The target is a density of 14.883 g/cm³ for InAuPdPt (Pmm2), within 0.010 g/cm³, and the setting to find is the biaxial strain in the (001) plane. The runs used PET-OMat-S in UPET. Runs are possible only at -1, -0.5, 0, +0.5 and +1 %.

At +1 %, the first run gives 14.622 g/cm³. The value so far is too low. Since stretching a crystal usually lowers its density, the next run was 0 %, which gave 14.761 g/cm³. A straight line through the last two runs reaches the target at about -0.88 %. The nearest available setting is -1 %, which gives 14.883 g/cm³. That is within the tolerance of the target, so the search ends here.